### Share of Mg replaced by Cd and the Poisson's ratio of MgZnO2 (P3m1)

I wanted to know at which share of Mg replaced by Cd the Poisson's ratio of MgZnO2 (P3m1) reaches 0.341, within 0.002. I answered this with calculations using SevenNet-l3i5 in SevenNet. Calculations are possible at 0, 33.3, 66.7 and 100 % only, and at no other setting.

I started at 33.3 %, which gives 0.355. This is above the target. To learn which way to go, I made a second run at 0 % and obtained 0.341. The result meets the target of 0.341 within the tolerance, so the search ends after two runs.